For NaF (rock salt), the goal is a shear modulus of 16.1 GPa, with a tolerance of 0.4 GPa. The setting to vary is the share of F replaced by Cl, and each run is a MACE-MPA-0 calculation in MACE. The available runs cover 0, 25, 50, 75 and 100 % and nothing in between.

The first run, at 75 %, gives 15.3 GPa. To see which way the value moves after a first result that is too low, we add a run at 50 % and obtain 17.1 GPa. None of the settings works. The target of 16.1 GPa lies between the values from 50 % and 75 %, adjacent settings that both fall outside the tolerance. Of these, 75 % is closer, with 15.3 GPa. Interpolating linearly, the target corresponds to about 64 %.